A crystal with an ionisation energy of 5.0 eV, within 0.1 eV, was searched for among 8 films that contain tin. To this end, the ionisation energy was computed with VASP 6.6.1, using r2SCAN+rVV10, for one candidate at a time. Prior to these calculations, all structures were relaxed at the r2SCAN level. For each candidate, the band gap obtained in earlier calculations is summarized in the table below.

\begin{tabular}{lrrr}
\hline
candidate & crystal structure & film & band gap (eV) \\
\hline
GeSnSeS(11-20) & R3m & 4.0 Å & 1.32 \\
BaAg2SnS4(010) & I222 & 7.1 Å & 2.00 \\
SiSn(11-20) & wurtzite & 6.3 Å, H-capped & 2.21 \\
Ge2Sn(100) & C2/m & 18.9 Å, H-capped & 0.21 \\
SnO2(001) & Fd-3m & 8.9 Å & 1.58 \\
GeSnTeSe(11-20) & R3m & 8.4 Å & 0.93 \\
Sn3N4(0001) & P6\_3/m & 8.6 Å & 0.30 \\
Ge3Sn(11-20) & R3m & 8.3 Å, H-capped & 1.02 \\
\hline
\end{tabular}

The choice of the next candidate was based on earlier results for films that contain tin, according to which a larger band gap is mostly accompanied by a higher ionisation energy.

The calculation for Ge3Sn(11-20), chosen as the first candidate, yielded 4.6 eV. The result lay below the target. Accordingly, a candidate with a larger band gap was selected, namely GeSnSeS(11-20) (1.32 eV), which gave 5.0 eV. Agreement within the tolerance was thereby obtained, and the search among the crystals was ended after two runs.